The question was which pressure brings the lattice parameter b of Ba2SrO3 (Cmcm) to 6.24 Å, give or take 0.01 Å. I answered it with HSE06 runs in the unnamed plane-wave code. We can only run it at 0, 1.5, 3, 4.5 and 6 GPa.

The first run, at 4.5 GPa, gave 6.27 Å.

The value is too high. From physics, pressure usually shortens the lattice parameters. So the next run uses 6 GPa. The result is 6.24 Å. This lies within the tolerance of the target. The search took two runs.